At which pressure does the lattice parameter a of Ga3In2As3P2 (Imm2) come to 3.98 Å, within 0.01 Å? To answer this, LDA calculations are run in CP2K 2026.2 at several settings. Calculations are possible at 0, 1, 2 and 4 GPa. Settings in between these values are not covered.

Starting at 1 GPa, the calculation returns 4.00 Å. The next setting follows from the fact that pressure usually shortens the lattice parameters. Since the value so far is too high, the run is made at 4 GPa, and the result is 3.95 Å.

From the last two runs, a linear estimate puts the target at about 2.2 GPa. The run is made at 2 GPa, the nearest available setting, and gives 3.98 Å. This result is within the tolerance, so the search ends here.

Here is the complete set of runs from this workflow, arranged by the order of execution.

\begin{tabular}{lr}
\hline
pressure (GPa) & a (Å) \\
\hline
1 & 4.00 \\
4 & 3.95 \\
2 & 3.98 \\
\hline
\end{tabular}